The aim is to find, among 15 crystals with the half-Heusler structure, one with a bulk modulus of 83.6 GPa to within 5.0 GPa. I compute the bulk modulus for one candidate at a time using SevenNet-0 in SevenNet.

From earlier calculations, I have the following values of formation energy for the candidates.

| candidate | formation energy (eV/atom) |
|---|---|
| ErAgSn | -0.5255 |
| KInIr | 0.4887 |
| TiAlCu | -0.1927 |
| TiCoSb | 0.0240 |
| AlInAu | -0.2871 |
| KInPt | -0.1466 |
| NiGeAs | -0.2114 |
| ZrCoAs | -0.7813 |
| LiMgBi | -0.2366 |
| NiPtSi | -0.6076 |
| MgHgBi | -0.0614 |
| YRuBi | -0.4541 |
| ZrCoP | -0.8809 |
| AlGaAu | -0.3351 |
| LuHgSn | -0.3662 |

Among crystals with the half-Heusler structure, a higher formation energy has mostly gone with a lower bulk modulus in earlier results, and I rely on this to choose among the candidates.

A first calculation for ZrCoAs yields 143.8 GPa. With the result above the target, I move to AlGaAu, whose formation energy of -0.3351 eV/atom is higher. The calculation gives 83.5 GPa. The value agrees with 83.6 GPa within the tolerance, so this crystal is the answer to the search.